Using PBEsol in GPAW, we look for the pressure at which SiGeSn2 (R3m) reaches a lattice parameter a of 4.2519 Å, allowing a deviation of 0.0020 Å. Runs exist for 0, 0.5, 1 and 1.5 GPa and for no other settings, so the question has to be answered on this grid.

Our first run is at 0 GPa. It gives 4.2767 Å. As pressure usually shortens the lattice parameters, and the present value is too high, the search moves towards 1 GPa. With this setting we obtain 4.2530 Å. The result therefore meets the target of 4.2519 Å within the tolerance, and we end the search.